At which strain along [11-20] under uniaxial stress does ZrHf2MoN4 (P3m1) reach a density of 10.865 g/cm³, within 0.007 g/cm³? This is determined by calculations with PET-OMAD-S in UPET 0.3.1. The data set contains runs at 0, +0.8, +1.6 and +2.4 % and at no other settings.

Run 1: 0 %, result 10.955 g/cm³. Value so far: too high. Physically, stretching a crystal usually lowers its density. The search therefore moves to +1.6 %, with the result 10.862 g/cm³. That lies within the tolerance, so no further runs are made. An exact value of 10.865 g/cm³ corresponds, by interpolation, to about +1.548 %.